The 11 crystals that contain indium considered here are calculated one at a time with PBEsol in the unnamed plane-wave code, until one gives a volume per atom of 23.3 Å³ within 0.5 Å³.

The following table gives the known mean atomic mass of every candidate.

| candidate | structure | mean atomic mass (u) |
|---|---|---|
| AlGa2InBiSbAs2 | Pm | 95 |
| Al3GaIn2N6 | Cm | 39 |
| In4B2As5P | P1 | 74 |
| InPd4 | P-6m2 | 108 |
| NaInSe2 | R-3m | 74 |
| AlIn2Cu3O6 | C2/m | 45 |
| In6Rh | P4/mmm | 113 |
| GaIn3C6N12 | R3 | 30 |
| GaInSe2 | I4/mcm | 86 |
| AlGa2InAs4 | P-4m2 | 73 |
| In3Au | Immm | 135 |

The choice is guided by earlier results for crystals that contain indium, in which a higher mean atomic mass is mostly accompanied by a larger volume per atom. InPd4 is taken first. Its volume per atom is 15.8 Å³. The value lies below the target, so In3Au, whose mean atomic mass of 135 u is higher, is calculated next, giving 24.0 Å³. The value lies above the target, so In6Rh, whose mean atomic mass of 113 u is lower, is calculated next, giving 23.4 Å³. That result is within the tolerance, and this crystal is therefore the one sought.